**Candidates among crystals that contain indium with a prescribed band gap**

To find a crystal with a band gap of 0.976 eV (tolerance 0.070 eV) among 14 crystals that contain indium, we calculated candidates individually with LDA in CP2K. Prior to these calculations, all structures were relaxed with PBEsol. Each candidate's mean atomic mass, known in advance, appears in the table below.

| candidate | structure | mean atomic mass (u) |
|---|---|---|
| In2S3 | R-3c | 65.16 |
| YScIn2N4 | R3m | 52.44 |
| InCu | P4/mmm | 89.18 |
| Al2GaInN4 | P1 | 36.82 |
| In2AsN | R3m | 79.64 |
| Ga3InO6 | Cm | 42.00 |
| YSc3Ga3In2N9 | P31m | 43.81 |
| In4Cu4Te3SeS4 | P1 | 81.47 |
| NaInTe2 | I4/mcm | 98.25 |
| Sc3InN4 | C2/m | 38.21 |
| Ga3In2As5 | R3m | 81.34 |
| AlInO3 | R-3c | 37.96 |
| Sc3AlInN5 | Imm2 | 34.67 |
| Ga5InN6 | C2/m | 45.62 |

For crystals that contain indium, earlier results indicate that the band gap is mostly smaller where the mean atomic mass is higher. This served as a guide in the search.

The first candidate, InCu, gives a band gap of 0.000 eV. Next, In2S3 was chosen for its lower mean atomic mass of 65.16 u, since the previous value was too low. It yields 0.244 eV. Being too low, the value calls for a lower mean atomic mass. For YSc3Ga3In2N9, with 43.81 u, the result is 1.760 eV. Following the linear estimate of about 54.85 u for the mean atomic mass, the next candidate was YScIn2N4 (52.44 u), which yields 0.965 eV. Since its value matches the target of 0.976 eV within the tolerance, this crystal is the one that was looked for.